Matching a required formation energy within crystals that contain molybdenum

Target: formation energy of -0.537 eV/atom (tolerance 0.050 eV/atom). Candidates: 12 crystals that contain molybdenum. Method: rev-vdW-DF2, CP2K 2026.2, one candidate per run. The mean nearest-neighbour distance of each candidate is known from earlier calculations:

| candidate | structure | mean nearest-neighbour distance (Å) |
|---|---|---|
| HfTiMo2Si4 | Pmm2 | 2.581 |
| MoH | P4_2/mmc | 1.837 |
| MoSnSe2S2 | P3m1 | 2.585 |
| TiMoN2 | P4/mmm | 2.142 |
| TiWMo2Se8 | Pm | 2.558 |
| WMoBi2I2 | P-6m2 | 2.897 |
| WMo3Te6S2 | P-6m2 | 2.660 |
| W3MoSe6S2 | P3m1 | 2.507 |
| PdMoGe | P4/nmm | 2.618 |
| TaMoSe2S2 | P-6m2 | 2.510 |
| W2MoSi4Ge2 | Fmm2 | 2.619 |
| Mo4TeSe4S3 | Pm | 2.499 |

In earlier results for crystals that contain molybdenum, mean nearest-neighbour distance and formation energy mostly rise together: a larger mean nearest-neighbour distance means a higher formation energy. This informs which candidate is tried.

Candidate 1: TiWMo2Se8, result -0.633 eV/atom. The result falls short of the target. The next choice, PdMoGe, has a larger mean nearest-neighbour distance of 2.618 Å and gives -0.060 eV/atom. Above target. A candidate with a smaller mean nearest-neighbour distance is taken: HfTiMo2Si4, mean nearest-neighbour distance = 2.581 Å, giving -0.312 eV/atom. No untried candidate has a mean nearest-neighbour distance in the interval from 2.558 Å to 2.581 Å, which is where the results so far and the search rule place the wanted crystal. The search therefore ended without finding it. The closest result was -0.633 eV/atom, obtained for TiWMo2Se8.